## Search over share of Sc replaced by Mn for a given net spin moment per atom of ScS (rock salt)

This section determines, by r2SCAN calculations in VASP 6.6.1, the share of Sc replaced by Mn that brings the net spin moment per atom of ScS (rock salt) to 1.777 μB with a tolerance of 0.100 μB. Runs may be carried out at 25, 50, 75 and 100 %, and at no other settings.

The first run, at 25 %, gives 0.530 μB. The first run was made at one end of the range of settings, and its value came out too low. Only settings on one side of it therefore remain, so 75 % was run next, giving 1.750 μB. The result is within tolerance, which concludes the search.